## Volume per atom screening across crystals of three elements

This section searches 10 crystals of three elements for one with a volume per atom of 9.4 Å³ to within 0.6 Å³, calculating the volume per atom of each candidate in turn with revPBE+D3(BJ) in Quantum ESPRESSO 7.5. Each candidate is listed with its mean atomic mass, which is already known.

| candidate | mean atomic mass (u) |
|---|---|
| Mg2SeS (P3m1) | 39.9 |
| GaInP2 (P3m1) | 61.6 |
| LaAlGe (I4_1md) | 79.5 |
| MgZnO2 (R-3m) | 30.4 |
| GaInAs2 (P3m1) | 83.6 |
| BeHgS2 (R3m) | 68.4 |
| Ga3AsN4 (P3m1) | 42.5 |
| AlAuO2 (R-3m) | 64.0 |
| B4PN3 (P-43m) | 14.5 |
| AlInP2 (P-4m2) | 50.9 |

In earlier results for crystals of three elements, mean atomic mass and volume per atom mostly rise together, with a higher mean atomic mass corresponding to a larger volume per atom. Candidates are chosen accordingly.

First, GaInP2 is calculated, giving 22.4 Å³. This is too high, so a crystal with a lower mean atomic mass is next: MgZnO2, with a mean atomic mass of 30.4 u. It gives 9.6 Å³. This crystal satisfies the tolerance for the target value 9.4 Å³, which ends the search after two runs.